Finding the biaxial strain in its plane that gives MoO3 (single layer) a chosen minimum direct gap

Let us ask at what biaxial strain in its plane the minimum direct gap of MoO3 (single layer) equals 2.96 eV, allowing a tolerance of 0.02 eV. The answer comes from calculations with PBE, made in VASP. Only a discrete set of settings can be examined here, namely -1.6, -0.8, 0, +0.8 and +1.6 %.

Starting at +0.8 %, we find 2.86 eV. This is too low, and a single run does not tell us in which direction to move, so a second run is made at -0.8 %. It gives 2.61 eV. A straight line through the last two points meets the target at about +1.44 %. The nearest available setting, +1.6 %, yields 2.97 eV. That is within the tolerance, and the search stops here.